Calculations with PBEsol in VASP 6.6.1 are used to establish the pressure that gives CuBiO2 (P4mm) a lattice parameter a of 3.9830 Å, to within 0.0050 Å. The available settings are restricted to 0, 2, 4 and 8 GPa.

At 4 GPa, a value of 3.9926 Å is obtained.

A value that is too high has been obtained up to this point. Given that pressure usually shortens the lattice parameters, the next run is made at 8 GPa. The result is 3.9678 Å. The search ends without a suitable setting. The neighbouring settings 4 GPa and 8 GPa give results on either side of the target, 3.9830 Å, and both lie outside the tolerance. The nearest result, 3.9926 Å, belongs to 4 GPa. Linear interpolation places the target at about 5.5 GPa.